# Looking through crystals of space group Imm2 for a given Debye temperature

This entry searches 14 crystals of space group Imm2 for one with a Debye temperature of 594.4 K, allowing 20.0 K. I calculate candidates in turn with PBEsol, using the unnamed code.

The volume per atom of each candidate is known from earlier calculations and is listed below.

```
candidate,volume per atom (Å³)
Ge2SnC3,13.135
GaIn2N3,14.002
In5As2P3,26.462
In5SbAs4,29.396
Cd2HgSeS2,26.009
AlGa2AsP2,21.014
Ga3SbAsP,23.589
In3SbAsP,29.235
Al5AsP4,20.911
W4Si7Ge,13.553
Ti2RuMoN2,11.378
Al3SbAsP,23.928
AlInBSb3,26.695
ZrAu7Pt,17.182
```

For crystals of space group Imm2, earlier results suggest that a larger volume per atom mostly goes with a lower Debye temperature, and the choice of candidates follows this.

First candidate: Ga3SbAsP, with a Debye temperature of 322.9 K. That is too low, so the next candidate should have a smaller volume per atom: Ge2SnC3, with 13.135 Å³. It gives 617.4 K. A linear estimate from the last two results gives a volume per atom of about 13.951 Å³. The closest remaining candidate is GaIn2N3 (14.002 Å³). Its result is 430.9 K. Since the value is too low, a smaller volume per atom is needed. W4Si7Ge has 13.553 Å³ and gives 597.7 K. The search is complete after four runs, since this crystal is the one that was looked for.